### Which of the crystals of space group R-3m has the mean nearest-neighbour distance I want?

Which of 10 crystals of space group R-3m has a mean nearest-neighbour distance of 2.1071 Å, within 0.0300 Å? I calculated the mean nearest-neighbour distance with r2SCAN in VASP 6.6.1, one candidate at a time. The table gives the mean atomic mass of each candidate, which I knew beforehand:

| candidate | mean atomic mass (u) |
|---|---|
| Nb2GeC | 67.6 |
| ScAl2GeNO | 33.6 |
| Y2Sc3N5 | 38.3 |
| ZrAg | 99.5 |
| CaPt4O8 | 73.0 |
| YOF | 41.3 |
| Sb3As | 110.1 |
| MgGeSb2 | 85.1 |
| Y6ScAlN8 | 44.8 |
| Y3GaN4 | 49.1 |

Among crystals of space group R-3m, earlier results suggest that a higher mean atomic mass mostly goes with a larger mean nearest-neighbour distance. That gave me a way to choose.

First up is MgGeSb2, with a mean nearest-neighbour distance of 2.8950 Å. The value is too high, so the next candidate has a lower mean atomic mass: ScAl2GeNO, at 33.6 u, giving 2.1308 Å. ScAl2GeNO meets the target with 2.1308 Å, after two runs.